For Tl2BiSb (P4/mmm), the strain along [001] under uniaxial stress is varied until the transverse strain equals -0.37 % within 0.07 %. Each run is a PBEsol calculation in VASP. Runs are available only at the following settings: -2, -1, +1 and +2 %.

The first run, at -2 %, gives 0.63 %.

Status: too high. Because a crystal that is stretched in one direction usually shrinks across it, the search moves to -1 %, which yields 0.31 %.

The last two runs, joined by a straight line, give an estimate of about +1.1 %. The next run is at +1 %, the nearest setting available, and gives -0.34 %.

The target of -0.37 % is met within tolerance, and the search stops here.